Target: a lattice parameter a of 4.161 Å for Ce4Cu2AuPd (Pmmm), within 0.002 Å. The setting varied is pressure, and each run uses MACE-MPA-0 in MACE. Only the following settings can be calculated: 0, 1, 2, 3 and 4 GPa.

At 2 GPa, the first result is 4.191 Å. Too high, but a single run cannot show which way to go. A second run at 3 GPa gives 4.195 Å. Reversing direction, the next run at 1 GPa returns 4.184 Å. That moved towards the target but fell short. Going further, to 0 GPa, gives 4.161 Å. That is close enough to 4.161 Å, and the search finishes here.